Among 10 crystals of two elements, we look for a maximum zone-centre phonon frequency without LO shift of 219.24 cm⁻¹, within 10.00 cm⁻¹. Calculations with optB86b-vdW in VASP 6.6.1 test the candidates one after another.

From earlier calculations, we already have the volume per atom for each candidate:

```
candidate             volume per atom (Å³)
ScAg (CsCl type)                     19.68
AlCo (CsCl type)                     11.40
NbC (rock salt)                      11.18
TaC (rock salt)                      11.14
Li2Sn (antifluorite)                 23.39
MoS2 (P6_3/mmc)                      17.85
CoSi2 (fluorite)                     12.73
NbN (NiAs type)                      10.61
NbGa2 (P6/mmm)                       15.93
HfC (rock salt)                      12.41
```

A rule from earlier results applies to crystals of two elements. Those with a larger volume per atom mostly have a lower maximum zone-centre phonon frequency without LO shift. So the volume per atom guides the choice.

The search begins with AlCo. It gives 333.36 cm⁻¹. Too high. We move to a larger volume per atom and pick NbGa2 (15.93 Å³). The result is 212.93 cm⁻¹. It meets the tolerance. This crystal is the answer, found after two runs.